At what share of Cd replaced by Zn does the longitudinal speed of sound of CdO (rock salt) come to 5.203 km/s, within 0.060 km/s? This is settled by calculations with the unnamed plane-wave code using r2SCAN. In practice this question can only be addressed at 0, 25, 50, 75 and 100 %, since these are the only settings at which runs are possible.

The first run, at 100 %, gives 6.486 km/s.

A value that is too high at the very end of the range leaves only the settings on one side to be tried, and the search accordingly moved to 75 %, where the result was 6.067 km/s.

A straight line through the last two runs reaches the target at about 23 %, and the nearest available setting, 25 %, gives 5.430 km/s.

Linear estimation from the two most recent results places the target near 7 %. The closest setting on offer is 0 %, where the result is 5.188 km/s.

The result is therefore close enough to the target, and the search concluded after four runs.